**Locating a given effective electron mass among crystals of four elements**

A search was made among 12 crystals of four elements for an effective electron mass of 0.53 mₑ, within 0.02 mₑ, with each candidate calculated in turn using mBJ in VASP. Structural relaxation had been carried out separately, with PBE, prior to these calculations.

Earlier calculations had already provided the band gap for each candidate, as shown below.

| candidate | band gap (eV) |
|---|---|
| Ba3Ti2PbO9 (Amm2) | 1.884 |
| Mg2Zn4Se5S (P3m1) | 2.901 |
| Al6GaBP8 (P-42m) | 2.064 |
| Ge2BiSbSe5 (Cm) | 0.510 |
| ZrHf2SnO8 (Cmmm) | 4.290 |
| Zn6Hg2SeS7 (P3m1) | 1.958 |
| Sc2AlGaN4 (R3m) | 1.693 |
| ZnCdGeO4 (Pmma) | 2.301 |
| AlGaN2O8 (C2) | 6.884 |
| SiSn2CO8 (C2) | 4.388 |
| ZrSiN2O (Cc) | 4.154 |
| Sr3Zr2HfO9 (P4/mmm) | 4.364 |

Earlier work on crystals of four elements had shown a general tendency for a larger band gap to accompany a larger effective electron mass, and the search followed this tendency.

1. The first calculation, for Sr3Zr2HfO9, yielded 0.64 mₑ.
2. Being too high, the result led to the choice of ZrSiN2O, a crystal with a smaller band gap of 4.154 eV, which yielded 2.53 mₑ.
3. For ZrSiN2O, the result moved in the wrong direction, so the band gap alone did not determine the outcome. As the value exceeded the target, the next candidate was Ge2BiSbSe5, whose band gap was smaller at 0.510 eV. The result was 0.20 mₑ.
4. By a linear estimate from the two latest results, the target corresponds to a band gap of about 1.026 eV. The closest remaining candidate, Sc2AlGaN4 at 1.693 eV, yielded 0.54 mₑ.

The crystal was therefore the one sought, and the search concluded.